The goal is the shear strain between [001] and [110] that brings the minimum direct gap of SnS2 (Fd-3m) to 1.686 eV, with a tolerance of 0.010 eV. The runs use HLE17 in VASP. A relaxation with r2SCAN precedes these calculations and supplies the crystal structures. Only the settings 0, +1.8, +3.6 and +5.4 % are available for runs.

At 0 %, the first calculation yields 1.742 eV. The first run uses a setting at the end of the available range and gives a value that is too high. Only settings on one side remain, so the next run uses +1.8 %, which gives 1.679 eV. This lies within the tolerance of the target, so the search ends here.